Target: a band gap of 4.2 eV, within 0.2 eV, among 13 crystals of space group R-3. Each candidate is calculated in turn with r2SCAN in VASP.

The table below lists the formation energy of each candidate, taken from earlier calculations.

| candidate | formation energy (eV/atom) |
|---|---|
| ZrTeH2O6 | -1.6482 |
| Mg6TeSO12 | -2.3019 |
| Ba2LaRuO6 | -2.7083 |
| NaY2FeO6 | -2.6577 |
| Y3Ag4 | -0.3132 |
| TaPb2BiO6 | -1.9271 |
| AlRuBi2O6 | -1.6731 |
| CaTiO3 | -3.4350 |
| SiSn3O8 | -1.9674 |
| Ca3WO6 | -3.0869 |
| LuSbO3 | -2.5678 |
| LiSbO3 | -1.9004 |
| Zr3Au4 | -0.5683 |

For crystals of space group R-3, earlier results link a higher formation energy to a smaller band gap in most cases. The choice of candidates follows that trend. ZrTeH2O6 was calculated first and gives 3.4 eV. Too low. Moving to a lower formation energy, the next candidate is SiSn3O8 (-1.9674 eV/atom), which gives 2.0 eV. Against expectation, SiSn3O8 lands further from the target. Formation energy alone does not decide the outcome, and the search goes on. Since the result falls short, Ca3WO6 is chosen for its lower formation energy of -3.0869 eV/atom. Result: 3.8 eV. A straight line through the last two results puts the target at a formation energy of about -3.3357 eV/atom. Of the remaining candidates, CaTiO3 comes nearest (-3.4350 eV/atom), and it gives 4.1 eV. The crystal meets the requirement, so no further candidates are checked. Total: four runs.